At which biaxial strain in the (100) plane does the volume per atom of FeMoAs2 (Pmn2_1) reach 15.529 Å³, within 0.030 Å³? Answered by PET-OMat-S calculations in UPET 0.3.1. The settings are limited to -4.5, -3, -1.5 and 0 %.

At −1.5 % the result is 15.282 Å³. The result so far is too low, and stretching a crystal usually gives it more volume. 0 % is therefore next and gives 15.516 Å³. This is within tolerance, and the search ends after two runs.